The aim of this part is to find the shear strain between [110] and [001] at which the mean nearest-neighbour distance of Sn (I4_1/amd) reaches 3.0038 Å, to within 0.0005 Å, using LDA calculations in SIESTA 5.4.2. Only the settings 0, +2.25, +4.5 and +6.75 % were available for the runs.

The first run, at 0 %, gives 3.0134 Å. Run one used an end setting and came out too high. That leaves settings on one side only. Next is +2.25 %, which gives 3.0096 Å. Since the last change moved the value the right way but not far enough, I went further to +4.5 %, where the result is 3.0062 Å. Drawing a straight line through the last two results, the target would be reached at about +6.1 %. The closest setting available is +6.75 %, and it gives 3.0035 Å. This meets the target of 3.0038 Å within the tolerance, which brought the search to an end.

For reference, every run from this search is collected in the following table, in the order they were made.

```
strain (%)  mean nearest-neighbour distance (Å)
0                                        3.0134
2.25                                     3.0096
4.5                                      3.0062
6.75                                     3.0035
```